## Which of the nitrogen-doped crystals has the wanted maximum gap near the Fermi level?

Using PBE calculations in the unnamed plane-wave code, one crystal at a time, we look among 8 nitrogen-doped crystals for a maximum gap near the Fermi level of 0.7 eV, within 0.1 eV. The change in volume per atom of every candidate is already known from earlier calculations, and the values are collected in the following table.

```
candidate   crystal structure                                                              defect  change in volume (%)
TiSi2O6                    C2                                           N-doped, cell of 36 atoms                  0.88
MgO                    I4/mmm  N-doped, +0.8% biaxial strain in the (001) plane, cell of 54 atoms                  0.31
SiO2                   P6_322                                           N-doped, cell of 36 atoms                  0.67
Ag4SO                   P-43m                                           N-doped, cell of 24 atoms                 -0.83
PbTiO3                   Cmm2  N-doped, −2.4% biaxial strain in the (110) plane, cell of 40 atoms                  0.18
ScInSiGeO7                 P1                                           N-doped, cell of 33 atoms                  0.88
LiCrO2                   C2/m                                           N-doped, cell of 32 atoms                 -0.05
Ca4P2O                 I4/mmm                                           N-doped, cell of 35 atoms                  0.61
```

The search is guided by a trend seen in earlier results for nitrogen-doped crystals. In these, the ones with a larger change in volume per atom mostly have a larger maximum gap near the Fermi level as well. For N-doped SiO2, our first candidate, the result is 4.3 eV. We are above the target and therefore move to a smaller change in volume per atom. For N-doped Ag4SO, at -0.83 %, we find 0.7 eV. This crystal is therefore the one we were looking for.